The question was which of 8 sheets that contain oxygen had an ionisation energy of 4.9 eV, within 0.1 eV. The ionisation energy was calculated for one candidate at a time with rev-vdW-DF2 in Quantum ESPRESSO. The following table lists the mean nearest-neighbour distance of every candidate, as obtained in earlier calculations.

```
candidate          form  mean nearest-neighbour distance (Å)
WCl2O2         2 layers                                1.987
NiO2       single layer                                1.875
MoO3           2 layers                                1.767
TiGeO3         2 layers                                1.927
Tl2O           2 layers                                2.552
WO2F2          3 layers                                1.818
MoBr2O2        2 layers                                2.037
AgPb4ClO4      2 layers                                2.303
```

Among sheets that contain oxygen, a larger mean nearest-neighbour distance had mostly gone with a lower ionisation energy in earlier results. The choice was guided by this. For the first candidate, WCl2O2, the result was 8.1 eV. A candidate with a larger mean nearest-neighbour distance was needed because the result was too high. Tl2O, with 2.552 Å, gave 4.9 eV. The search ended here, since this was the crystal that had been sought.